Calculations with PBEsol in VASP 6.6.1 were used to establish the strain along [0001] under uniaxial stress at which Zn (hcp) attained a density of 7.72 g/cm³, with a tolerance of 0.01 g/cm³. The grid of settings comprised -2, -1, 0, +1 and +2 % only.

The search began at 0 %, where the value was 7.66 g/cm³. The value obtained so far was too low. Since stretching a crystal usually lowers its density, the next run used -1 %, which gave 7.72 g/cm³. The result met the target of 7.72 g/cm³ within the tolerance, so no further runs were made.